This search goes through 11 crystals of the CsCl type that contain nickel until one reaches an elastic constant C44 of 142.44 GPa within 4.00 GPa. Calculations use PET-OMat-S in UPET, one candidate at a time. For each candidate, the mean nearest-neighbour distance is already known from previous calculations:

\begin{tabular}{lr}
\hline
candidate & mean nearest-neighbour distance (Å) \\
\hline
NiB & 2.176 \\
BeNi & 2.254 \\
NiCu & 2.444 \\
TiNi & 2.602 \\
InNi & 2.726 \\
MnNi & 2.522 \\
GaNi & 2.522 \\
ZnNi & 2.499 \\
AlNi & 2.499 \\
NiSi & 2.445 \\
ZrNi & 2.776 \\
\hline
\end{tabular}

In earlier results for crystals of the CsCl type that contain nickel, the elastic constant C44 is mostly lower where the mean nearest-neighbour distance is larger. The search relies on this within these crystals.

1. For MnNi, the first candidate, the calculated elastic constant C44 is 98.51 GPa.
2. The value falls short. NiCu, with a smaller mean nearest-neighbour distance of 2.444 Å, is tried next and gives 128.33 GPa.
3. The result is below the target. We move to a smaller mean nearest-neighbour distance and try BeNi (2.254 Å), which gives 141.10 GPa.

This crystal matches the target of 142.44 GPa, and the search ends after three runs.